# Which thickness of a film with (110) faces gives In2AsP (I-42d) the wanted band gap

PBEsol calculations in CP2K are used to find the thickness of a film with (110) faces that gives In2AsP (I-42d) a band gap of 0.539 eV. A result within 0.060 eV counts as a match. The crystal structures had been relaxed with PBE before these calculations. The choice of setting is limited to 4.3, 8.6, 12.9 and 17.2 Å.

The search starts at 4.3 Å. The result there is 1.683 eV.

The search began at the end of the range. That first value was too high. So the remaining settings all lie on one side. Next comes 8.6 Å, which gives 0.966 eV.

The last change moved the value the right way. Going further, to 12.9 Å, gives 0.679 eV.

Still short of the target, though the last step helped. The search goes on to 17.2 Å. There the value is 0.521 eV.

This lies close enough to the target of 0.539 eV. The search stops after four runs.